### Search among crystals of space group P6/mmm for a given density of states near the Fermi level

Among 10 crystals of space group P6/mmm, one with a density of states near the Fermi level of 0.841 states/eV per atom within 0.020 states/eV per atom is sought. WC calculations in Quantum ESPRESSO 7.5, one candidate at a time.

Known mean nearest-neighbour distances of the candidates, taken from earlier calculations, are listed below.

```json
[
  {"candidate": "ScFe3B2", "mean nearest-neighbour distance (Å)": 2.1803},
  {"candidate": "YB2", "mean nearest-neighbour distance (Å)": 2.1591},
  {"candidate": "LaCu2", "mean nearest-neighbour distance (Å)": 2.6745},
  {"candidate": "LaGa2", "mean nearest-neighbour distance (Å)": 2.7476},
  {"candidate": "ScCo3B2", "mean nearest-neighbour distance (Å)": 2.1545},
  {"candidate": "ScNi3B2", "mean nearest-neighbour distance (Å)": 2.1869},
  {"candidate": "LaAu2", "mean nearest-neighbour distance (Å)": 2.9131},
  {"candidate": "WSi2", "mean nearest-neighbour distance (Å)": 2.5223},
  {"candidate": "LaPd5", "mean nearest-neighbour distance (Å)": 2.7402},
  {"candidate": "LaAg2", "mean nearest-neighbour distance (Å)": 2.9414}
]
```

The search is guided by earlier results for crystals of space group P6/mmm: where the mean nearest-neighbour distance is larger, the density of states near the Fermi level is mostly higher as well.

First candidate: ScCo3B2, 0.508 states/eV per atom.

Since the result falls short, the next pick has a larger mean nearest-neighbour distance: LaPd5 at 2.7402 Å, yielding 0.834 states/eV per atom.

This crystal is the one looked for, and the search ends here.